Selecting from crystals that contain indium by their band gaps

Among 12 crystals that contain indium, we look for one whose band gap comes to 0.27 eV, allowing 0.06 eV. The band gap is obtained with PBEsol in FLEUR MaX-R8.1, candidate by candidate.

The table below lists the mean atomic mass of each candidate, which is already known.

| candidate | structure | mean atomic mass (u) |
|---|---|---|
| Al3InO6 | R3 | 29 |
| Ti2InC | P6_3/mmc | 56 |
| InAu | R-3m | 156 |
| InPdSn2 | P-3m1 | 115 |
| Al3In | Cmmm | 49 |
| Al2InAsP2 | P3m1 | 51 |
| Mn2InAu | P4/mmm | 105 |
| Al2In3As5 | Imm2 | 77 |
| InGaZnO4 | Imma | 45 |
| InAuSn | R-3m | 144 |
| YSc2InN4 | P2/m | 44 |
| Sc2AlInN4 | R3m | 36 |

Earlier results for crystals that contain indium show that those with a higher mean atomic mass mostly have a smaller band gap. This trend guides the choice of candidates.

For InAuSn, the first candidate, the calculation gives 0.00 eV.

This is too low, so a crystal with a lower mean atomic mass comes next: InPdSn2, with 115 u. It gives 0.00 eV.

With the last value too low, Mn2InAu is taken next, as its mean atomic mass (105 u) is lower. The calculation yields 0.00 eV.

Since the value falls short of the target, the search moves to Al2In3As5, whose mean atomic mass of 77 u is lower. Its result is 0.41 eV.

No further candidate remains whose mean atomic mass lies between 77 u and 105 u, the range in which the results so far and the rule of the search locate a crystal with 0.27 eV. The best approach to it was made by Al2In3As5, at 0.41 eV, and the search is concluded.